At which biaxial strain in the (0001) plane does the volume per atom of Cr7W6 (R-3m) reach 13.98 Å³, within 0.02 Å³? We answer this with PET-OMat-S calculations in UPET. Runs can be performed at -1.5, -0.75, 0, +0.75 and +1.5 %, but not at any intermediate setting.

We start at 0 %, which gives 13.77 Å³. The value we have is too low, and stretching a crystal usually gives it more volume. This places the next run at +1.5 %, which returns 13.99 Å³. That result meets the target of 13.98 Å³ within the tolerance, and we stop after two runs. An interpolation between runs places exactly 13.98 Å³ near +1.432 %.